Locating the share of As replaced by P that gives AlAs (zinc blende) a chosen density

Target: a density of 3.449 g/cm³ for AlAs (zinc blende), within 0.070 g/cm³. The setting varied is share of As replaced by P, and each run uses PBEsol in GPAW 26.7.0. No settings other than 0, 16.7, 66.7, 83.3 and 100 % are available for calculation.

Starting at 83.3 % gives 2.592 g/cm³. The result falls short of the target. To find the direction, a second run is made at 66.7 %, which gives 2.831 g/cm³. A linear estimate from the last two runs puts the target near 24 %. The closest setting available, 16.7 %, gives 3.485 g/cm³. This is within the tolerance, so the search ends.

The table below gives every run, in chronological order.

<table>
<tr><th>share replaced (%)</th><th>density (g/cm³)</th></tr>
<tr><td>83.3</td><td>2.592</td></tr>
<tr><td>66.7</td><td>2.831</td></tr>
<tr><td>16.7</td><td>3.485</td></tr>
</table>